This report tracks a search among 10 films with (010) faces for an electron affinity of 3.672 eV within 0.050 eV, using HSE06@PBE in GPAW, one candidate per run. The crystal structures were relaxed beforehand with PBE.

Earlier calculations give the following band gap for the candidates:

| candidate | crystal structure | film | band gap (eV) |
|---|---|---|---|
| MgSn2O3(010) | P2_1/m | 6.0 Å | 2.401 |
| AlGa2SbAs2(010) | Cm | 4.2 Å | 2.158 |
| Si7Ge(010) | Cmm2 | 4.7 Å, H-capped | 1.689 |
| Zn3Be3Se2S4(010) | Cm | 16.8 Å | 3.730 |
| GaAlP2(010) | Pmc2_1 | 6.7 Å | 2.362 |
| Na2ZnGeO4(010) | C2/m | 7.6 Å | 2.979 |
| TlAgSe(010) | Pnma | 7.0 Å | 1.729 |
| Cd3TeSeS(010) | Imm2 | 8.9 Å | 1.821 |
| Al2GaP3(010) | Cc | 11.7 Å | 1.920 |
| Al2InP3(010) | – | 12 Å, P at the surface | 1.787 |

For films with (010) faces, earlier results link a larger band gap mostly to a smaller electron affinity. The next candidate is chosen accordingly.

MgSn2O3(010) comes first and gives 2.860 eV.

Too low. We move to a smaller band gap and take Si7Ge(010) (1.689 eV), which gives 3.721 eV.

This crystal is therefore the one looked for. Search complete after two runs.